The question addressed by these PET-OMat-S calculations in UPET 0.3.1 is at which strain along [010] under uniaxial stress the uniaxial stress of NiPdSn2 (Pmc2_1) equals 0.94 GPa, within a tolerance of 0.10 GPa. Runs can be performed at -3, -1.5, +1.5 and +3 %, and at no settings in between.

The first run, at +1.5 %, gives 0.64 GPa.

At this point the result is too low. It is known that more stretching needs more tensile stress. This points the search toward +3 %, where the value is 0.93 GPa. This is within the tolerance of the target, so the search ends here.